# Crystals that contain zirconium: a search on volume per atom

Question: which of 12 crystals that contain zirconium has a volume per atom of 13.0 Å³, within 0.3 Å³? We calculate the volume per atom one candidate at a time, using AM05 in VASP 6.6.1.

The mean atomic mass is already known for every candidate. It is listed below.

| candidate | structure | mean atomic mass (u) |
|---|---|---|
| ZrSi2Ge2C | P3m1 | 50.8 |
| ZrSiC2 | R3m | 35.8 |
| Zr4PdPt3Ge4 | P-43m | 112.3 |
| ZrTiWSi6 | P2 | 54.6 |
| ZrRuP | P-62m | 74.4 |
| ZrTaCN | R3m | 74.5 |
| ZrHf2GeO8 | Pmm2 | 54.1 |
| ZrTiN2 | P-6m2 | 41.8 |
| Zr2TiGeO8 | I-4 | 35.9 |
| ZrTiPb2O6 | R3m | 64.9 |
| Sr2ZrRuO6 | P4/mmm | 46.4 |
| Zr3C | R-3c | 71.4 |

Among crystals that contain zirconium, a higher mean atomic mass mostly goes with a larger volume per atom. This comes from earlier results. It helps us pick the next candidate.

We start with ZrRuP. The result is 14.8 Å³.

Too high. We move to a lower mean atomic mass and try ZrTiPb2O6 (64.9 u). The result is 13.4 Å³.

From a linear estimate, the target sits at a mean atomic mass of about 62.2 u. ZrTiWSi6 (54.6 u) is the closest candidate left. We get 14.3 Å³.

Against expectation, ZrTiWSi6 lands further from the target. Other factors besides the mean atomic mass play a role. Since the value is too high, we look for a lower mean atomic mass. Sr2ZrRuO6 has 46.4 u. It gives 13.1 Å³.

This is the crystal the search was after. It took four runs to find it.